The question addressed here is which of 13 films with (11-20) faces has an electron affinity of 3.4 eV, within 0.1 eV. The electron affinity is calculated with LAK in VASP 6.6.1, one candidate at a time. The crystal structures used here had previously been relaxed with PBE. For each candidate, the band gap has been obtained in earlier calculations. These values are as follows.

| candidate | crystal structure | film | band gap (eV) |
|---|---|---|---|
| MgCdTe2(11-20) | R3m | 9.3 Å | 2.41 |
| Al5AsP4(11-20) | R3m | 7.9 Å | 1.93 |
| Al4InAs2P3(11-20) | R3m | 6.0 Å | 0.88 |
| SrSnSe2(11-20) | R-3m | 8.8 Å | 1.85 |
| Mg2ZnCdO4(11-20) | R3m | 7.8 Å | 1.68 |
| CdHgTeS(11-20) | – | 8 Å, Te at the surface | 1.05 |
| In2PN(11-20) | P3m1 | 5.8 Å | 0.82 |
| Al2SbP(11-20) | R3m | 16.6 Å | 0.91 |
| TlBiSe2(11-20) | R-3m | 10.8 Å | 0.40 |
| CdPbTeSe(11-20) | R3m | 8.7 Å | 2.09 |
| Pb2TeSe(11-20) | R-3m | 9.0 Å | 1.37 |
| TiSiC2(11-20) | R3m | 9.6 Å | 1.04 |
| AlGaInP3(11-20) | P3m1 | 8.0 Å | 1.96 |

For films with (11-20) faces, earlier results indicate that the electron affinity is mostly smaller where the band gap is larger. The choice of the next candidate follows this.

1. The search begins with CdHgTeS(11-20), which gives 3.9 eV.
2. This is too high, so a crystal with a larger band gap is taken next: Pb2TeSe(11-20), whose band gap is 1.37 eV. It gives 3.6 eV.
3. A straight line through the last two results puts the target at a band gap of about 1.58 eV. Of those left, Mg2ZnCdO4(11-20) comes nearest (1.68 eV), and it gives 4.4 eV.
4. The value obtained for Mg2ZnCdO4(11-20) departs from the target rather than approaching it. This shows that the band gap is not the only relevant factor, and further candidates are considered. Since the value is too high, a candidate with a larger band gap follows, namely MgCdTe2(11-20) with 2.41 eV. The calculation gives 3.4 eV.

This crystal is the one looked for, and no further candidates need to be examined.